# Finding the thickness of a film with (100) faces at which Sc2AlIn2N5 (C2/m) has a given mean nearest-neighbour distance

The task is to find the thickness of a film with (100) faces at which Sc2AlIn2N5 (C2/m) has a mean nearest-neighbour distance of 2.139 Å. A deviation of 0.003 Å is allowed. Each run is a calculation with PBEsol, done in Quantum ESPRESSO. Calculations are available only at 4.6, 9.1, 13.7 and 18.3 Å.

At 13.7 Å, the first calculation gives 2.131 Å. Too low. With one point we cannot tell which way to move. So we try 18.3 Å. The result is 2.140 Å. The result lies within the tolerance. We are done after two runs.